Finding the biaxial strain in the (111) plane that gives CdTe (rock salt) a set volume per atom

At which biaxial strain in the (111) plane would the volume per atom of CdTe (rock salt) come to 27.838 Å³, within 0.040 Å³? We answered this with HSE06 runs in VASP. The available runs covered -1.5, -0.75, 0, +0.75 and +1.5 % and no other settings.

We started at 0 %, which gave 28.010 Å³. Because stretching a crystal usually gives it more volume, and the value so far was too high, we moved to −1.5 %. It gave 27.595 Å³.

Following a straight line through the previous two runs to about −0.62 %, we ran at the nearest setting, −0.75 %, and obtained 27.819 Å³. It was within the tolerance, so the search stopped there.

The runs described above are summarised below in chronological order.

```
strain (%)  volume per atom (Å³)
0                         28.010
−1.5                      27.595
−0.75                     27.819
```